Target: product of resistivity and mean free path of 7.124 ×10⁻¹⁶ Ω m², tolerance 0.400 ×10⁻¹⁶ Ω m², among 12 elemental crystals. Product of resistivity and mean free path is computed per candidate, using r2SCAN in the unnamed plane-wave code. Earlier calculations supply volume per atom for all candidates, listed below.

\begin{tabular}{lr}
\hline
candidate & volume per atom (Å³) \\
\hline
Hf (hcp) & 22.3 \\
Pt (fcc) & 15.3 \\
Pd (P6\_3/mmc) & 14.9 \\
Lu (R-3m) & 28.9 \\
Na (C2/m) & 37.7 \\
Au (hcp) & 17.6 \\
Au (I4/mmm) & 17.5 \\
Sn (I4\_1/amd) & 27.6 \\
In (hcp) & 26.5 \\
Cu (hcp) & 11.5 \\
Sn (hcp) & 27.0 \\
Nb (bcc) & 18.0 \\
\hline
\end{tabular}

Earlier results on elemental crystals show a trend: where volume per atom is larger, product of resistivity and mean free path is mostly larger. Candidates are chosen with this in mind.

Starting with Nb, the product of resistivity and mean free path comes out as 3.965 ×10⁻¹⁶ Ω m². Result too low. Next candidate In, volume per atom 26.5 Å³, larger than before. Result 7.391 ×10⁻¹⁶ Ω m². Target met. This crystal ends the search after two runs.